The aim was to find the strain along [001] under uniaxial stress that brings the Fermi velocity of WMoN2 (Pmm2) to 5.631 ×10⁵ m/s, within 0.004 ×10⁵ m/s. I calculated it with PBE in SIESTA 5.4.2. Before the calculations, the crystal structures had been relaxed with PBEsol. Only the settings -3.6, -2.4, -1.2 and 0 % are open to calculation here.

I started at 0 %, which gives 5.547 ×10⁵ m/s. The first run was at an extreme setting and gave a value that was too low. Only settings on one side of it remain, so I continued with -2.4 %, which gives 5.608 ×10⁵ m/s.

The linear estimate from the last two runs is about -3.3 %. I used -3.6 %, the nearest setting available, and it gives 5.631 ×10⁵ m/s. The result meets the target of 5.631 ×10⁵ m/s within the tolerance, so the search ends after three runs.